Target: a volume per atom of 11.05 Å³ (tolerance 0.01 Å³) for MnCoNi6 (P4/mmm), adjusted through the strain along [110] under uniaxial stress. Method: MEAM, LAMMPS 22 Jul 2025. Within this data set, the setting takes the values -3, -2, -1 and 0 % only.

At 0 %, the first calculation yields 11.14 Å³.

It is known that stretching a crystal usually gives it more volume. As the value so far is too high, the next run used -1 % and yielded 11.09 Å³.

A linear estimate based on the last two runs gives about -1.8 %. Of the available settings, -2 % is closest. It yields 11.04 Å³.

This is within the tolerance, and the search ends after three runs.